It is to be determined at which strain along [1-100] under uniaxial stress the volume per atom of Zr2Te2SeS (P3m1) reaches 26.236 Å³, within 0.010 Å³. This is answered by calculations with PBE+D3(BJ) in VASP 6.6.1. Only the settings -2, -1, 0, +1 and +2 % are available for runs.

The initial setting is 0 %, for which the calculation gives 26.153 Å³. Because stretching a crystal usually gives it more volume and the current value is too low, +2 % is chosen for the next run. It yields 26.311 Å³. A linear estimate places the target at about +1.1 %. Since +1 % is the nearest setting available, the next run is made there, with a result of 26.239 Å³. The search therefore ends, the target of 26.236 Å³ having been reached within the tolerance after three runs.